Among 10 crystals of three elements, a crystal with a band gap of 3.69 eV (tolerance 0.10 eV) is sought. Candidates are calculated one after the other with RPBE using Quantum ESPRESSO. All crystal structures had first been relaxed with r2SCAN before the values were calculated.

Each candidate is listed with its mean atomic mass, which is known beforehand.

```
candidate          mean atomic mass (u)
WMoO6 (Cmm2)                         47
TaNbN2 (P3m1)                        75
Hf3TiO8 (I-42m)                      59
Ca4Bi2O (I4/mmm)                     85
Ca4Sb2O (I4/mmm)                     60
TaNbC (P-3m1)                        95
Na2CO3 (P6_3/mmc)                    18
TiGeO4 (P-42_1m)                     31
TaNbP2 (P3m1)                        84
Ta5WN3 (Cm)                         126
```

In earlier results for crystals of three elements, the mean atomic mass and the band gap mostly change in opposite directions: a higher mean atomic mass is accompanied by a smaller band gap. The choice of candidates follows this trend.

A first calculation is made for TaNbP2, giving 0.00 eV. The value falls short of the target. Next, Na2CO3 is chosen for its lower mean atomic mass (18 u), and 3.73 eV is obtained. This crystal is accordingly taken as the one that was looked for, and no further crystals are examined.